Films that contain sulfur: picking a crystal by its electron affinity

The search covers 12 films that contain sulfur. The goal is an electron affinity of 3.0 eV within 0.1 eV, calculated for each candidate in turn with HSE06@PBE in GPAW 26.7.0. A separate PBE relaxation fixed the crystal structures before this step. Previous calculations supply the band gap of all candidates, listed below.

| candidate | crystal structure | film | band gap (eV) |
|---|---|---|---|
| Ge2TeS(010) | Cm | 6.0 Å | 1.248 |
| AlGaS3(001) | C2/m | 13.8 Å | 2.359 |
| CsGaS2(001) | C2/c | 8.3 Å | 3.609 |
| KYS2(11-20) | R-3m | 4.0 Å | 4.088 |
| Na2SO4(001) | Fddd | 15.6 Å | 6.487 |
| Cd5Te3S2(110) | – | 12 Å, S at the surface | 1.404 |
| ZnS(10-10) | – | 13 Å, S at the surface | 3.302 |
| Mg2SeS(11-20) | R3m | 4.1 Å | 4.156 |
| ZnCdHgS3(010) | Cm | 8.1 Å | 2.349 |
| NaBiS2(010) | Fdd2 | 8.8 Å | 1.714 |
| CdS(11-20) | wurtzite | 6.3 Å | 2.864 |
| Zn4TeSeS2(010) | Cm | 4.0 Å | 3.550 |

We pick candidates with a simple rule that holds for films that contain sulfur: a larger band gap usually comes with a smaller electron affinity. You start with Cd5Te3S2(110), which gives 4.4 eV. The value is too high. Next is Zn4TeSeS2(010), whose band gap of 3.550 eV is larger, and the result is 3.0 eV. That matches the target of 3.0 eV, and the search ends after two runs.